The question here is at which strain along [110] under uniaxial stress the uniaxial stress of Mg2Pb (antifluorite) reaches 0.539 GPa, to within 0.100 GPa. We answer it with PET-OMat-S calculations in UPET. Any answer must be taken from the settings that can actually be run, which are -2, -1, +1 and +2 %.

The first run, at +2 %, gives 1.070 GPa. The value so far is too high. Since more stretching needs more tensile stress, the next run moves to +1 %, which gives 0.525 GPa. This meets the target of 0.539 GPa within the tolerance, so no further runs are needed. Between the runs, the value would be exactly 0.539 GPa at about +1.03 %, by interpolation.